Volume per atom of NbAlB4 (Pmmm) as a function of biaxial strain in the (100) plane

The aim is to find the biaxial strain in the (100) plane at which NbAlB4 (Pmmm) has a volume per atom of 8.863 Å³, within 0.030 Å³. Method: PBE in Quantum ESPRESSO 7.5. Runs are possible only at the following settings: -1.2, 0, +1.2 and +2.4 %.

At -1.2 % the result is 8.699 Å³. +1.2 % comes next, because stretching a crystal usually gives it more volume and the value so far is too low. It gives 9.045 Å³.

A straight line through the last two runs reaches the target at about -0.1 %. The nearest available setting is 0 %, which gives 8.871 Å³. Close enough to the target. Search finished after three runs.